Search over pressure for the target minimum direct gap of CaLi2SiO4 (I-42m)

This search looks for the pressure at which the minimum direct gap of CaLi2SiO4 (I-42m) comes to 5.98 eV, within 0.03 eV, using PBEsol in VASP 6.6.1. Only the settings 0, 2.5, 5, 7.5 and 10 GPa are available for runs.

Starting at 0 GPa, the calculation gives 5.82 eV.
The opening run at the extreme setting falls short of the target. This leaves settings on one side only, and 2.5 GPa comes next, with a result of 5.98 eV.
This lies within the tolerance of the target, so the search ends here.